## Identification of a crystal with a specified effective hole mass among crystals that contain gallium

A crystal with an effective hole mass of 1.615 mₑ, within a tolerance of 0.080 mₑ, is sought among 14 crystals that contain gallium. Calculations are performed one crystal at a time, with PBEsol in Quantum ESPRESSO.

The following values of band gap were taken from earlier calculations on the candidates.

```
candidate            band gap (eV)
YGa2InN4 (P-42m)              0.88
YAl2GaN4 (P-42m)              1.83
Sc2GaInSi4O14 (C2)            3.87
Al2GaAs2P (I-4m2)             1.29
AlGa5P6 (P31m)                1.39
Al2GaP2N (I-4m2)              0.35
Ga3InP4 (P-4m2)               1.28
GaInTe5 (I-4)                 0.74
ScGa2BiO6 (R3)                2.97
AlGa2InAs4 (P-4m2)            0.37
AlGa3P4 (Cm)                  1.46
Na2Ga2Si3GeO12 (P1)           3.92
ZnGaTlO4 (R3m)                0.42
Ga2B2PN3 (P3m1)               0.80
```

For crystals that contain gallium, earlier results indicate that the effective hole mass is mostly larger where the band gap is larger. The candidates are chosen on this basis.

A first calculation for AlGa2InAs4 gave an effective hole mass of 0.074 mₑ. As the last result is too low, YAl2GaN4, with a larger band gap (1.83 eV), was calculated next and gave 1.623 mₑ. This crystal reproduces 1.615 mₑ within the tolerance and is therefore the one that was looked for.